The search covers 10 films that contain oxygen, looking for one with an ionisation energy of 3.65 eV, within 0.09 eV. Each candidate is calculated separately with PBEsol in GPAW. From earlier calculations, the mean nearest-neighbour distance of each candidate is already known:

\begin{tabular}{lrrr}
\hline
candidate & crystal structure & film & mean nearest-neighbour distance (Å) \\
\hline
Bi2SO2(100) & I4/mmm & 7.6 Å & 2.28 \\
SiO2(0001) & P3\_121 & 12.7 Å & 1.61 \\
ZrHfO4(010) & P2\_1/m & 3.6 Å & 1.98 \\
RbTlO(100) & P4/nmm & 5.1 Å & 2.29 \\
Cu2O(111) & Pn-3m & 7.3 Å & 1.84 \\
ZnO(110) & zinc blende & 8.1 Å & 1.92 \\
Y2Si2O7(110) & C2/m & 16.1 Å & 1.75 \\
TiO2(001) & P4\_2/mnm & 4.4 Å & 1.87 \\
Bi2TeO2(101) & – & 8 Å, Bi at the surface & 2.35 \\
SnSiO4(001) & P-42\_1m & 11.9 Å & 1.86 \\
\hline
\end{tabular}

Within films that contain oxygen, earlier results link a larger mean nearest-neighbour distance to a lower ionisation energy in most cases. That link steers the choice. First up is TiO2(001), which gives 5.39 eV. The result is too high. Aiming lower, we pick a candidate with a larger mean nearest-neighbour distance, namely RbTlO(100) with 2.29 Å, and obtain 3.70 eV. This time the value, 3.70 eV for RbTlO(100), lies within tolerance, so the search stops after two runs.